This report covers a search for the strain along [010] under uniaxial stress that gives Pt4Si3Ge (Pmc2_1) a uniaxial stress of -2.1 GPa within 0.4 GPa, based on PET-OMAD-S calculations in UPET. Runs can only be made at the following settings: -2, -1, +1 and +2 %.

Run 1 at -2 %: -3.7 GPa. Status: the value is too low. It is known that more stretching needs more tensile stress. Setting -1 % lies on the side this indicates, and its result is -1.9 GPa. This is within tolerance of the target, and the search ends. From the runs, the setting for exactly -2.1 GPa is estimated by interpolation at about -1.11 %.